### Finding the strain along [010] under uniaxial stress at which Ba2ScTaO6 (Amm2) reaches a target volume per atom

I ask at which strain along [010] under uniaxial stress the volume per atom of Ba2ScTaO6 (Amm2) reaches 14.607 Å³, within 0.007 Å³, and answer this with PBE calculations in VASP. I could only run calculations at -0.5, 0, +0.5 and +1 %, so the answer is restricted to these settings.

A first calculation at -0.5 % results in 14.477 Å³.

At this point my result was too low. It is known that stretching a crystal usually gives it more volume, so the next setting I chose was +0.5 %, and it yielded 14.565 Å³.

A linear estimate from the last two points gives about +0.98 %. I therefore run at +1 %, the nearest available setting, and get 14.611 Å³.

This matches the target of 14.607 Å³ within the tolerance, so I stopped the search after three runs.